Finding a given lattice parameter a within crystals of the CsCl type

This search looks for a lattice parameter a of 2.582 Å, within 0.050 Å, among 16 crystals of the CsCl type, calculating one candidate at a time with r2SCAN in the unnamed code. Known mean atomic masses of the candidates:

<table>
<tr><th>candidate</th><th>mean atomic mass (u)</th></tr>
<tr><td>CoGa</td><td>64</td></tr>
<tr><td>SrTe</td><td>108</td></tr>
<tr><td>GdRh</td><td>130</td></tr>
<tr><td>NiTi</td><td>53</td></tr>
<tr><td>TiSb</td><td>85</td></tr>
<tr><td>NiAl</td><td>43</td></tr>
<tr><td>SrMg</td><td>56</td></tr>
<tr><td>AlNi</td><td>43</td></tr>
<tr><td>YAu</td><td>143</td></tr>
<tr><td>CoO</td><td>37</td></tr>
<tr><td>LaMg</td><td>82</td></tr>
<tr><td>KI</td><td>83</td></tr>
<tr><td>YHg</td><td>145</td></tr>
<tr><td>AlCo</td><td>43</td></tr>
<tr><td>CuZn</td><td>64</td></tr>
<tr><td>RbAu</td><td>141</td></tr>
</table>

For crystals of the CsCl type, earlier results show mean atomic mass and lattice parameter a mostly rising together. A higher mean atomic mass therefore points to a larger lattice parameter a.

The first run, on RbAu, yields 4.097 Å. Above the target. Next is CoO, whose mean atomic mass is lower at 37 u, giving 2.613 Å. That matches the target of 2.582 Å, so this is the crystal sought. The search ends after two runs.